The task is to pick out, from 11 crystals with the Heusler structure, one with a Young's modulus of 17.03 GPa within 3.00 GPa. The candidates are calculated singly with PBE in GPAW.

Earlier calculations already give the volume per atom of each candidate, listed below.

| candidate | volume per atom (Å³) |
|---|---|
| YZn2Cu | 17.43 |
| TaV2W | 15.28 |
| RbKAu2 | 34.77 |
| LiPd2Sn | 16.02 |
| Ni2AgSn | 14.79 |
| Mg2MnIn | 19.93 |
| Li2TlPb | 21.90 |
| LiGa2Pd | 14.82 |
| CsRbAu2 | 39.67 |
| Li2LaIn | 22.66 |
| Li2LaSn | 21.80 |

Earlier results for crystals with the Heusler structure show that those with a larger volume per atom mostly have a lower Young's modulus. We use this to guide the choice.

Our first calculation, for Ni2AgSn, gives 84.78 GPa.

The result is above the target, so the next pick has a larger volume per atom. That is RbKAu2, with 34.77 Å³, and it gives 18.38 GPa.

This is the one we were looking for, found after two runs.